Candidates are calculated one after another until one has a maximum zone-centre phonon frequency without LO shift of 220.1 cm⁻¹, within 20.0 cm⁻¹. The pool holds 10 crystals that contain gallium. The method is SevenNet-l3i5 in SevenNet 0.13.0.

The table below lists one value per candidate. That value is the volume per atom, taken from earlier calculations.

```
candidate          volume per atom (Å³)
Zn2GaIn3O8 (Cm)                   12.85
MgGaHC (P4/mmm)                   10.64
YGaO3 (R-3c)                      11.39
GaInSb2 (R-3m)                    26.81
GaCu6Pb (Pmm2)                    14.35
GaAlAs2 (R3m)                     23.74
Na3Sc3Ga2N6 (P-6)                 13.81
GaSbO4 (P3_121)                   16.38
Ga6FeMo (C2/m)                    15.10
MgScGaO4 (R3m)                    11.60
```

This search draws on earlier results for crystals that contain gallium. In those, the maximum zone-centre phonon frequency without LO shift was mostly lower when the volume per atom was larger. The next candidate is chosen accordingly.

1. Candidate one is Ga6FeMo. The calculated value is 175.6 cm⁻¹.
2. The value is too low. The search moves to a smaller volume per atom. For GaCu6Pb, with 14.35 Å³, the result is 228.3 cm⁻¹.

With this result the search is complete after two runs. This crystal is the answer.